Picking a crystal by band gap from among crystals of three elements

The question here is which of 11 crystals of three elements has a band gap of 3.35 eV, within 0.10 eV. We calculate the band gap one candidate at a time with WC in Quantum ESPRESSO. These calculations use structures that were relaxed with a different method, PBEsol. Here is the mean atomic mass of each candidate, known before the search starts.

```
candidate  structure  mean atomic mass (u)
ZrTi3Si4        Pmmm                    43
GaBN2           P3m1                    27
ZrSnS4           I-4                    56
Pb2SeS          R-3m                   131
MgWO4           P2/c                    45
FeCo4Ni3       P-6m2                    58
YAlGe           Cmcm                    63
Nb2CN           R-3m                    53
ZrTiO4          C2/m                    34
K2SnO3          Pnma                    41
FeCo2Pd3          Cm                    82
```

Among crystals of three elements, earlier results show that a higher mean atomic mass mostly comes with a smaller band gap. This guides which candidate we try next.

Starting with ZrTiO4, the band gap is 3.17 eV. With the value below the target, GaBN2 is tried next for its lower mean atomic mass of 27 u. The result is 3.31 eV. That matches the target of 3.35 eV, and we can stop after two runs.